**Choosing the biaxial strain in the (0001) plane at which Li2NbBiO6 (R-3) attains a required volume per atom**

We want the biaxial strain in the (0001) plane at which Li2NbBiO6 (R-3) has a volume per atom of 11.28 Å³, within 0.02 Å³. To find it, runs are made with PBEsol in VASP. A run may be requested at 0, +0.8, +1.6 and +2.4 %, but not at any other setting.

We begin at 0 %, which gives 11.22 Å³. So far the result is too low. Given that stretching a crystal usually gives it more volume, the setting on the side indicated is +1.6 %, and it yields 11.41 Å³.

A straight line through the last two runs reaches the target at about +0.51 %. The nearest available setting is +0.8 %, which gives 11.32 Å³. The search ends without a setting that fits. Between 0 % and +0.8 %, which sit next to each other among the available settings, the results bracket 11.28 Å³ but both miss the tolerance. The nearer one is +0.8 %, giving 11.32 Å³, and a straight-line estimate places the target at about +0.48 %.